The linear thermal expansion coefficient at 300 K across crystals that contain tungsten and the search for a target value

Which of 13 crystals that contain tungsten has a linear thermal expansion coefficient at 300 K of 9.0 ×10⁻⁶/K, within 0.4 ×10⁻⁶/K? The linear thermal expansion coefficient at 300 K is calculated for one candidate at a time with PET-OMAD-S in UPET.

As a starting point, the table below gives the shear modulus of each candidate, taken from earlier calculations.

| candidate | shear modulus (GPa) |
|---|---|
| CuW (P4/nmm) | 72.50 |
| Ba2WMoO8 (I-4) | 24.53 |
| BaW2PbO8 (I-4) | 22.13 |
| Ti2PtW (P4/mmm) | 70.60 |
| WSi2 (P6_222) | 135.96 |
| SrWS4 (I4_1/a) | 13.04 |
| Ca2WMoO8 (I-4) | 33.27 |
| NbWMo2 (Heusler) | 90.76 |
| WC (WC type) | 256.73 |
| WB (I4_1/amd) | 180.14 |
| RuWN (P4/nmm) | 132.79 |
| TaNbRuW (F-43m) | 100.14 |
| WAs (I4_1md) | 74.24 |

Earlier results for crystals that contain tungsten show that those with a higher shear modulus mostly have a smaller linear thermal expansion coefficient at 300 K. This tendency guides the choice among the candidates.

1. For WB, the first candidate, the linear thermal expansion coefficient at 300 K comes out as 7.3 ×10⁻⁶/K.
2. With the result below the target, we continue with WSi2, whose shear modulus is lower at 135.96 GPa. It gives 7.5 ×10⁻⁶/K.
3. The value falls short of the target, so we turn to a lower shear modulus and calculate TaNbRuW (100.14 GPa), which yields 6.5 ×10⁻⁶/K.
4. Against the expected trend, TaNbRuW moves the result away from the target, which shows that the shear modulus is not all that counts. We continue the search. With the result below the target, we continue with Ti2PtW, whose shear modulus is lower at 70.60 GPa. It gives 8.8 ×10⁻⁶/K.

This value agrees with the target of 9.0 ×10⁻⁶/K within the tolerance, so this crystal is the one looked for.